At which number of layers does the band gap of SiS2 (P4_2/nmc) reach 1.65 eV, within 0.01 eV? This is answered with RPBE+D3 calculations in PySCF 2.15.1. Before these calculations, the structures had been relaxed with r2SCAN+D3(BJ). Only the following settings can be run: 1, 2, 3 and 4 layers.

Run 1 is at 1 layer. It gives 1.77 eV. First run: extreme setting, value too high. Only the settings on one side remain, so 3 layers comes next. Result: 1.58 eV. The target lies between the results at 1 layer and 3 layers, so the next run is at 2 layers, between them. It gives 1.65 eV. With this, the target 1.65 eV is met within the tolerance. The search is complete.